# Tuning the band gap of MgSiGeSnN4 (Cm) by biaxial strain in the (001) plane

The question is at which biaxial strain in the (001) plane the band gap of MgSiGeSnN4 (Cm) reaches 0.936 eV, within 0.010 eV. We answer it with LDA calculations in SIESTA. Before these calculations, all structures had been relaxed with r2SCAN. For this question, the choice is limited to -1, 0, +1 and +2 %, since those are the only settings at which runs are possible.

A first calculation at 0 % returns 0.893 eV.

The value is below the target. With only one point we cannot tell the direction, so we try +1 %, which gives 0.959 eV.

Between the neighbouring settings 0 % and +1 % the result passes through the target of 0.936 eV, but neither setting lands inside the tolerance. The best available is +1 %, giving 0.959 eV. A straight-line estimate places the crossing near +0.7 %.